For W2Si3Ge (Amm2), we vary the biaxial strain in the (100) plane until the density matches 10.165 g/cm³ within 0.050 g/cm³. All runs use PBEsol in Quantum ESPRESSO. The available settings are limited to -3, -1.5, 0, +1.5 and +3 %.

Our starting point is 0 %, with a result of 10.576 g/cm³. So far the result is too high. From physics, stretching a crystal usually lowers its density. This points to +3 %, and the run gives 10.075 g/cm³. Since the results at 0 % and +3 % bracket the target, we calculate at +1.5 % in between and obtain 10.320 g/cm³. None of the available settings gives a result within the tolerance. The results for the neighbours +1.5 % and +3 % enclose the target of 10.165 g/cm³, and +3 % lies nearest with 10.075 g/cm³. Interpolating linearly between them gives roughly +2.4 % for the target.